The aim is to find, among 11 crystals of space group P-43m, a crystal whose effective electron mass is 2.5 mₑ, to within 0.1 mₑ. Candidates are calculated one after the other using LAK in VASP 6.6.1.

Here are the candidates together with their band gap, as found in earlier calculations.

| candidate | band gap (eV) |
|---|---|
| Zr3GeO8 | 4.47 |
| AlIn3N4 | 1.03 |
| SiC7 | 3.36 |
| Si3SnC4 | 2.37 |
| In4SbP3 | 0.57 |
| GeC7 | 2.96 |
| Ge3C5 | 1.44 |
| SnC7 | 1.83 |
| Sc3AlN4 | 3.00 |
| Li3VS4 | 2.32 |
| Ga3AlN4 | 3.05 |

Earlier results for crystals of space group P-43m show that those with a larger band gap mostly have a larger effective electron mass, which helps guide the choice. Starting with Si3SnC4, the calculation gives 0.5 mₑ. To bring the value up, a crystal with a larger band gap is needed. Zr3GeO8, with a band gap of 4.47 eV, gives 2.5 mₑ. This is the crystal that was being looked for, so the search ends here.